Which of these 10 crystals that contain titanium has a volume per atom of 12.0 Å³, within 0.2 Å³? To find out, I calculate the volume per atom for one candidate at a time with r2SCAN in VASP.

The mean atomic mass of each candidate is already known and is listed below.

```json
[
  {"candidate": "TiWC2 (P-6m2)", "mean atomic mass (u)": 63.9},
  {"candidate": "ZrTi5N6 (C2/m)", "mean atomic mass (u)": 34.6},
  {"candidate": "Ti2Co3Ir3 (R-3m)", "mean atomic mass (u)": 106.1},
  {"candidate": "TiCo2Ir (P4/mmm)", "mean atomic mass (u)": 89.5},
  {"candidate": "TiSi3O8 (P2/m)", "mean atomic mass (u)": 21.7},
  {"candidate": "TiCu2O4 (spinel)", "mean atomic mass (u)": 34.1},
  {"candidate": "ZrTi2Mo2N5 (C2/m)", "mean atomic mass (u)": 44.9},
  {"candidate": "TiReGe (P-62m)", "mean atomic mass (u)": 102.2},
  {"candidate": "TiTaVGe3 (Imm2)", "mean atomic mass (u)": 82.9},
  {"candidate": "TiTaNbRu9 (P4mm)", "mean atomic mass (u)": 102.6}
]
```

In earlier results for crystals that contain titanium, the ones with a higher mean atomic mass were mostly also the ones with a larger volume per atom, and that guided the order of the search.

Starting with TiTaVGe3, the result was 16.9 Å³.

The result lies above the target. The next candidate was TiSi3O8, with a lower mean atomic mass of 21.7 u, and it gave 8.4 Å³.

Drawing a straight line through the last two results, the target should lie near a mean atomic mass of 47.6 u. The closest remaining candidate is ZrTi2Mo2N5 (44.9 u), which gave 10.4 Å³.

A straight line through the last two results puts the target at a mean atomic mass of about 63.5 u. Of the candidates left, TiWC2 comes nearest, at 63.9 u, and it gave 12.0 Å³.

Since that is close enough to 12.0 Å³, this crystal is the one the search was meant to find, and the search ends after four runs.